## Search over biaxial strain in the (0001) plane for the mean nearest-neighbour distance of MgGeN2 (P3m1)

The aim was a mean nearest-neighbour distance of 1.8876 Å for MgGeN2 (P3m1), with a tolerance of 0.0005 Å, reached by varying the biaxial strain in the (0001) plane. All runs were done in GPAW at the PBEsol level. Runs were available for -0.5, 0, +0.5 and +1 %, and only for these.

Starting at 0 %, the calculation returned 1.8836 Å.
The result up to this point was too low, and stretching a crystal usually moves its atoms apart. The search accordingly moved to +1 %, where the value was 1.8909 Å.
Taking a straight line through the previous two runs, the target lay at about +0.55 %. +0.5 % was the nearest setting available and gave 1.8873 Å.
This was within the tolerance, and the search ended after three runs.